## Locating the biaxial strain in the (11-20) plane at which In2BSb3 (P-3m1) reached the desired density

Calculations with PBEsol in the unnamed code were made to find at which biaxial strain in the (11-20) plane the density of In2BSb3 (P-3m1) would come to 7.29 g/cm³, with a tolerance of 0.02 g/cm³. Calculations could be performed at -2, -1, 0, +1 and +2 %, and at these settings alone.

A first run was made at 0 %. It gave 7.19 g/cm³.

The value obtained so far was too low. Since stretching a crystal usually lowers its density, the next run used -1 %, which gave 7.29 g/cm³.

This result met the target of 7.29 g/cm³ within the tolerance, which ended the search after two runs.